We want the biaxial strain in the (010) plane at which NaLi2Bi3S6 (C2/m) has a volume per atom of 23.353 Å³, within 0.070 Å³. To find it, runs are made with r2SCAN in the unnamed code. The choice of settings is limited to -1.5, 0, +1.5 and +3 %, and no further values can be calculated.

At 0 %, the starting point, the result is 22.371 Å³. The value so far is too low. Since stretching a crystal usually gives it more volume, the next setting to try is +3 %, which gives 23.376 Å³. That is close enough to the target to count, and the search ends here.